To see at which biaxial strain in the (11-20) plane Co3Ni4Ge4 (P3m1) attains a density of 8.52 g/cm³, within 0.01 g/cm³, we run a sequence of calculations with PET-OMat-S in UPET. It is worth stating the constraint explicitly: the only settings available for runs are -1, -0.5, 0, +0.5 and +1 %.

A first run at 0 % yields 8.57 g/cm³. The value so far is too high. Since stretching a crystal usually lowers its density, the next setting should lie on the side this indicates, and so we take +0.5 %, which gives 8.52 g/cm³. The result is close enough to the target of 8.52 g/cm³, and no further runs are needed.